Which of the crystals that contain lithium has the wanted maximum zone-centre phonon frequency without LO shift

Which of 16 crystals that contain lithium has a maximum zone-centre phonon frequency without LO shift of 137.36 cm⁻¹, to within 10.00 cm⁻¹? The maximum zone-centre phonon frequency without LO shift is calculated with r2SCAN in GPAW, one candidate at a time.

Values of volume per atom for the candidates come from earlier calculations and are given below.

| candidate | volume per atom (Å³) |
|---|---|
| LiAl2Ir (Heusler) | 13.58 |
| LiPb (Fd-3m) | 25.29 |
| LiAgTe (half-Heusler) | 22.95 |
| Li2Se (antifluorite) | 18.06 |
| Li3Bi (Fm-3m) | 19.00 |
| LiI (rock salt) | 27.45 |
| LiAlGe (half-Heusler) | 17.88 |
| LiSnPb2 (Heusler) | 26.98 |
| LiGa2Pd (Heusler) | 14.25 |
| LiZnP (half-Heusler) | 15.47 |
| LiMgSb (half-Heusler) | 21.22 |
| LiGaPd2 (Heusler) | 13.56 |
| LiMgHg (half-Heusler) | 21.28 |
| LiMgCd (half-Heusler) | 22.42 |
| LiAgS (half-Heusler) | 17.86 |
| Li2CdPb (Heusler) | 19.69 |

In earlier results for crystals that contain lithium, the maximum zone-centre phonon frequency without LO shift was mostly lower where the volume per atom was larger. This rule, limited to crystals that contain lithium, informs the selection.

Starting with LiGaPd2, the result is 410.93 cm⁻¹.

That is too high, so next comes a crystal with a larger volume per atom: LiPb, at 25.29 Å³. It gives 201.15 cm⁻¹.

Since the value is too high, LiI is chosen for its larger volume per atom of 27.45 Å³. Its result is 132.56 cm⁻¹.

That result meets the target of 137.36 cm⁻¹, and the search stops after three runs.